We want to know at which biaxial strain in the (100) plane the in-plane stress of NbW2MoSi8 (Cmmm) comes to −19.426 GPa, allowing a deviation of 2.000 GPa. Calculations with PET-OMat-S in UPET give the answer. Keep in mind that the settings are fixed in advance. Only -3, -1.5, +1.5 and +3 % can be used.

A first calculation at −1.5 % yields −8.272 GPa. At this point the value is too high. It is known that more stretching needs more tensile stress, so the search moves to −3 %. The result there is −18.143 GPa. This is within the tolerance, so the search ends after two runs.